# Finding the biaxial strain in the (001) plane that gives MoB (I4_1/amd) a target mean nearest-neighbour distance

The task is to find the biaxial strain in the (001) plane that gives MoB (I4_1/amd) a mean nearest-neighbour distance of 2.043 Å, to within 0.002 Å. The runs use PET-OMAD-S in UPET 0.3.1. Calculations are available only at the following settings: -2.4, -1.6, -0.8 and 0 %.

We start at −1.6 % and obtain 2.057 Å. So far the result is too high. It is known that stretching a crystal usually moves its atoms apart. The search therefore continues with −2.4 % and obtains 2.044 Å. That falls within the tolerance, which ends the search. It took two runs in total.